I go through 12 crystals of space group P2_1/c one by one, calculating the volume per atom with PBEsol in VASP 6.6.1, until one is within 0.60 Å³ of 12.41 Å³.

Known mean atomic mass of each candidate:

```
candidate  mean atomic mass (u)
Mn2AsP                     53.9
Sr2TaBiO6                  66.1
BaPSe3                     81.0
BaPS3                      52.9
ZnNiS4                     42.1
VRuO4                      36.0
La2Se2O                    90.4
BaPO3                      43.3
RbHSO4                     26.1
ZrSiO4                     30.6
CrPbO4                     53.9
MgNb2O6                    34.0
```

I go by a trend from earlier results for crystals of space group P2_1/c: the ones with a higher mean atomic mass mostly also have a larger volume per atom. First candidate: Sr2TaBiO6. Its volume per atom comes out as 14.73 Å³. Too high, so next a crystal with a lower mean atomic mass: Mn2AsP, at 53.9 u. It gives 12.46 Å³. It matches 12.41 Å³ within the tolerance, so this is the crystal I wanted.